Biaxial strain in the (001) plane as a means of setting the basal-plane product of resistivity and mean free path of Ta (bcc)

Using the unnamed code with PBEsol, we determine the biaxial strain in the (001) plane at which the basal-plane product of resistivity and mean free path of Ta (bcc) comes to 4.079 ×10⁻¹⁶ Ω m², allowing a tolerance of 0.010 ×10⁻¹⁶ Ω m². Runs are limited to -1, -0.5, +0.5 and +1 %, and no intermediate settings are available.

We begin at +1 %, which gives 4.241 ×10⁻¹⁶ Ω m². A value that is too high at the outermost setting leaves only one direction for the search. The next run therefore used −0.5 %, and the value obtained was 4.075 ×10⁻¹⁶ Ω m². This agrees with the target of 4.079 ×10⁻¹⁶ Ω m² within the tolerance, and the search ends after two runs. From an interpolation between the runs, exactly 4.079 ×10⁻¹⁶ Ω m² would lie near −0.464 %.